Which of the crystals of space group P4mm has the density we are after

Here is the search for a density of 5.04 g/cm³, within 0.30 g/cm³, among 11 crystals of space group P4mm. Each candidate was calculated in turn with SevenNet-l3i5 in SevenNet 0.13.0. Here are the known values of the mean atomic mass for all the candidates.

| candidate | mean atomic mass (u) |
|---|---|
| VWSi3Ge | 65.28 |
| Mn3GaCo3Sn | 66.26 |
| Ti2Al5Cu2Rh5 | 62.31 |
| Ti3NbCN3 | 36.32 |
| Mg2ZnCuO4 | 30.19 |
| InAg9SnSb | 110.51 |
| CdFePtPb | 142.63 |
| Co2PdPt | 104.84 |
| K2TaNbO6 | 44.80 |
| SrTi2PbO6 | 48.65 |
| Pb4TeSe2S | 143.30 |

Earlier results for crystals of space group P4mm show that those with a higher mean atomic mass mostly have a higher density as well, so I used that to guide the choice.

First up was K2TaNbO6, with a result of 5.56 g/cm³. Too high, so I picked Ti3NbCN3, whose mean atomic mass of 36.32 u is lower. Its result was 5.95 g/cm³. The result for Ti3NbCN3 moved away from the target, against the rule of thumb, so the mean atomic mass is clearly not all that counts. With the result too high, Mg2ZnCuO4 came next because of its lower mean atomic mass (30.19 u). It gave 5.16 g/cm³. That puts it within the tolerance, so I stopped the search with this crystal.